The question was at which pressure the mean nearest-neighbour distance of LiF (rock salt) reaches 1.8899 Å, to within 0.0050 Å. I've tried to answer it with LDA calculations in ABINIT. The set-up only allows runs at 0, 5, 10 and 20 GPa, so I can't check any intermediate values.

At 20 GPa, the starting point, the result was 1.8497 Å.

Because pressure usually brings the atoms closer together, a value that is too low tells you which side of the range to search. I therefore went to 10 GPa and got 1.8924 Å.

That falls within the tolerance, so no further runs were needed.